## Selection among crystals of two elements by transverse speed of sound

Among 8 crystals of two elements, one with a transverse speed of sound of 2.2 km/s, within 0.1 km/s, is sought. Calculations use revPBE in SIESTA, one candidate per run.

The mean atomic mass of each candidate is already known and is listed below.

```
candidate	mean atomic mass (u)
AlRu (CsCl type)	64.0
AlNi (CsCl type)	42.8
CdAu (WC type)	154.7
WO3 (P6/mmm)	58.0
InAs (zinc blende)	94.9
FePd3 (Cu3Au type)	93.8
GaRu (CsCl type)	85.4
MnPt3 (Cu3Au type)	160.0
```

Within crystals of two elements, earlier results link a higher mean atomic mass to a lower transverse speed of sound in most cases. The selection relies on this.

The first candidate is AlNi, with a transverse speed of sound of 3.5 km/s.

The result is above the target, so the next candidate has a higher mean atomic mass: FePd3, at 93.8 u. It gives 2.5 km/s.

Since the value exceeds the target, InAs is chosen next for its higher mean atomic mass of 94.9 u. Result: 2.2 km/s.

This crystal meets the target of 2.2 km/s within tolerance. The search ends after three runs.